Let's search 15 crystals of three elements for one whose formation energy comes to −0.83 eV/atom, within 0.10 eV/atom, calculating one candidate at a time with SevenNet-0+D3(BJ) in SevenNet 0.13.0. So we start from what earlier calculations give for the volume per atom of each candidate:

| candidate | structure | volume per atom (Å³) |
|---|---|---|
| Bi3SbTe6 | Pm | 32.979 |
| CaCdCl4 | C2/m | 25.951 |
| Sc6AlN7 | Immm | 10.757 |
| KAlF4 | Cmmm | 14.677 |
| Al4SbAs3 | Cm | 24.092 |
| AlGa4P5 | R3m | 20.160 |
| GdAlO3 | P3m1 | 11.875 |
| Zr2SeO3 | Pmm2 | 17.459 |
| Sn3PbO8 | Cmmm | 12.861 |
| In4Se3S | P3m1 | 28.924 |
| Zn2CdO3 | Cmc2_1 | 13.466 |
| KNaF2 | R-3m | 15.502 |
| CaZn3O4 | Cm | 13.343 |
| CdSnO2 | Cm | 18.498 |
| SrBi2O6 | P-31m | 16.178 |

Here is what guides the choice: among crystals of three elements, a larger volume per atom mostly goes with a higher formation energy, going by earlier results.

Starting with SrBi2O6, we get a formation energy of −1.48 eV/atom. This undershoots. The search turns to AlGa4P5, whose volume per atom is larger at 20.160 Å³. The result is −0.44 eV/atom. From a straight line through the last two results, we'd want a volume per atom around 18.667 Å³. That points to CdSnO2 (18.498 Å³), with a result of −1.19 eV/atom. So this is where the search ends up after three runs. From the results so far and the rule we used to steer it, the crystal we want should have a volume per atom between 18.498 Å³ and 20.160 Å³, with −0.83 eV/atom as the goal. None of the candidates we haven't tried yet falls inside that range. The closest result was for CdSnO2, at −1.19 eV/atom.